At which biaxial strain in the (0001) plane does Zr (hcp) reach a Fermi velocity of 3.655 ×10⁵ m/s, within 0.006 ×10⁵ m/s? Runs with LDA in CP2K 2026.2 answer this. The available settings are -3.6, -2.4, -1.2 and 0 %, and no others can be run.

Starting at 0 %: 3.462 ×10⁵ m/s. Run one sat at the edge of the available settings and came out too low. With one side left to search, -1.2 % is next. Result: 3.562 ×10⁵ m/s. Drawing a line through the last two results gives about -2.3 %. At -2.4 % the result is 3.638 ×10⁵ m/s. Moving further in the same direction, to -3.6 %: 3.653 ×10⁵ m/s. This is within tolerance of the target, so the search ends.